### Log: screening crystals of four elements by mean nearest-neighbour distance

I am searching 11 crystals of four elements for a mean nearest-neighbour distance of 2.7436 Å, within 0.0300 Å, calculating one candidate at a time with PBE+D3 in CP2K. The mean atomic mass is already known for every candidate and is listed below.

| candidate | structure | mean atomic mass (u) |
|---|---|---|
| Zn4CdTeS4 | R3m | 63.0 |
| Cs3RbBr2Cl2 | I4/mmm | 89.4 |
| CaMgC2O6 | R-3 | 18.4 |
| Al2SbAs2P | Cm | 59.4 |
| ZnCd2SnO4 | P4mm | 59.1 |
| InB3Sb2P2 | Pm | 56.6 |
| Na2CuAgI4 | P-42m | 90.6 |
| AlGa2InP4 | P-4m2 | 50.6 |
| Zn4SbBr2N | I-4m2 | 69.6 |
| Zn2Hg2SeS3 | P3m1 | 88.4 |
| Sr6GeSnO2 | P4/mmm | 74.9 |

Earlier results for crystals of four elements show that those with a higher mean atomic mass mostly have a larger mean nearest-neighbour distance. I use this to choose the next candidate.

I started with Al2SbAs2P and got 2.4461 Å. That is too low, so next is a crystal with a higher mean atomic mass: Zn4SbBr2N, at 69.6 u. It gives 2.3915 Å. Zn4SbBr2N went the wrong way, contrary to the rule of thumb. Clearly the mean atomic mass is not the only factor. To bring the value up I chose Cs3RbBr2Cl2, whose mean atomic mass of 89.4 u is higher. Its result is 3.5631 Å. The linear estimate from the last two results is a mean atomic mass of about 75.6 u. The closest remaining candidate is Sr6GeSnO2, at 74.9 u, which gives 2.7660 Å. That matches 2.7436 Å within tolerance, so I have my crystal.